### A target band gap among crystals of three elements

Which of 10 crystals of three elements has a band gap of 1.37 eV, within 0.20 eV? The band gap is calculated with HSE06+D3 in VASP 6.6.1, one candidate at a time. Earlier calculations give the mean nearest-neighbour distance of each candidate:

| candidate | mean nearest-neighbour distance (Å) |
|---|---|
| P2Te2Se (R-3m) | 2.67 |
| Bi2Te2Se (R-3m) | 3.04 |
| ScNbF8 (Amm2) | 1.94 |
| Al2TeSe (P-6m2) | 2.54 |
| In8SeS7 (R3m) | 2.53 |
| SiBiTe3 (R-3) | 2.60 |
| AgCN (R3m) | 1.45 |
| In8Se7S (R3m) | 2.61 |
| In2TeSe (Cm) | 2.70 |
| Al2TeSe (P3m1) | 2.54 |

Earlier results for crystals of three elements show that those with a larger mean nearest-neighbour distance mostly have a smaller band gap. This guides the choice of candidate. For Bi2Te2Se, the first candidate, the band gap comes out as 0.64 eV. That is too low, so the next candidate has a smaller mean nearest-neighbour distance: In2TeSe, at 2.70 Å. It gives 1.12 eV. The last two results, joined by a straight line, reach the target at a mean nearest-neighbour distance of about 2.52 Å. Of those left, In8SeS7 (2.53 Å) is closest. It gives 1.66 eV. Linear estimate: a mean nearest-neighbour distance of about 2.62 Å. Nearest remaining candidate: In8Se7S, at 2.61 Å. Result: 1.24 eV. This crystal meets the target of 1.37 eV, and the search ends after four runs.